Using r2SCAN in the unnamed code, I search for the share of Si replaced by Ge that gives WSi2 (I4/mmm) a density of states near the Fermi level of 0.096 states/eV per atom, with a tolerance of 0.007 states/eV per atom. Only the following settings can be used for a run: 0, 25, 50, 75 and 100 %.

Starting at 75 %, I get 0.193 states/eV per atom.

Since the result is too high and one point does not show the direction, I add a run at 100 %. It yields 0.228 states/eV per atom.

From the last two runs, a linear estimate gives roughly 6 %. I use 0 %, as close as the settings allow, and get 0.098 states/eV per atom.

That is within the tolerance, so the search stops here.